Among 11 films with (11-20) faces, I looked for one with an ionisation energy of 5.72 eV (within 0.05 eV), calculating the candidates one after another with PBEsol in Quantum ESPRESSO.

The table below lists the band gap for each candidate, taken from earlier calculations.

| candidate | crystal structure | film | band gap (eV) |
|---|---|---|---|
| ZnHgSe2(11-20) | P3m1 | 4.1 Å | 1.98 |
| Ga3In2As5(11-20) | R3m | 4.1 Å | 1.50 |
| B10As2P3N5(11-20) | – | 7 Å, As at the surface | 0.22 |
| Pb3TeSeS(11-20) | P3m1 | 10.9 Å | 0.59 |
| ZnSiP2(11-20) | R3m | 7.5 Å | 0.52 |
| Mg3Te2S(11-20) | P3m1 | 10.9 Å | 2.26 |
| Li2TaNbO6(11-20) | R-3 | 5.2 Å | 3.37 |
| InAgO2(11-20) | R-3m | 4.9 Å | 0.66 |
| Cd2PCl(11-20) | R3m | 8.6 Å | 1.02 |
| MgZnPI(11-20) | P3m1 | 4.3 Å | 2.25 |
| SiGe3Sn2(11-20) | P3m1 | 6.3 Å, H-capped | 1.12 |

In earlier results for films with (11-20) faces, those with a larger band gap have mostly had a higher ionisation energy as well, and this guides the choice here.

Starting with Cd2PCl(11-20), the calculation gives 5.39 eV. The value falls short, so the next choice is Ga3In2As5(11-20), whose band gap of 1.50 eV is larger. Its result is 5.22 eV. For Ga3In2As5(11-20) the value went the wrong way despite the rule of thumb, which shows that the band gap alone does not decide the outcome. Even so, the search goes on. As the result lies below the target, the search continues with Mg3Te2S(11-20), where the band gap is larger at 2.26 eV, and obtains 5.69 eV. Since this meets the target value 5.72 eV, the search is finished.